# Screening crystals of space group Cmmm for a chosen maximum zone-centre phonon frequency without LO shift

Which of these 12 crystals of space group Cmmm has a maximum zone-centre phonon frequency without LO shift of 571 cm⁻¹, within 20 cm⁻¹? We calculate the maximum zone-centre phonon frequency without LO shift one candidate at a time with MACE-MPA-0 in MACE 0.3.16. Earlier calculations give the volume per atom of each candidate. The table below lists them.

| candidate | volume per atom (Å³) |
|---|---|
| GaFe2B2 | 8.982 |
| Ge2Sn3O10 | 11.383 |
| TiWSi4 | 13.434 |
| TiTaAl2 | 16.325 |
| HfNb3S8 | 21.018 |
| HfNb3Se8 | 24.505 |
| GeSnS4 | 22.220 |
| TiNbO4 | 11.525 |
| HfNb3O8 | 12.414 |
| Ta2AlGa | 16.649 |
| Ba2CaHf3O9 | 14.504 |
| TiSi | 14.432 |

We can use what is known for crystals of space group Cmmm. In earlier results, those with a larger volume per atom mostly had a lower maximum zone-centre phonon frequency without LO shift, so that is how we pick.

First up is HfNb3Se8, which gives 220 cm⁻¹. Too low, which points to a smaller volume per atom. Ta2AlGa, at 16.649 Å³, gives 259 cm⁻¹. The result falls short, so we pick GaFe2B2, whose volume per atom is smaller at 8.982 Å³. We get 885 cm⁻¹. The linear estimate from the last two results is a volume per atom of about 12.828 Å³. Of those left, HfNb3O8 is nearest at 12.414 Å³: 573 cm⁻¹. So this crystal is the one we were looking for.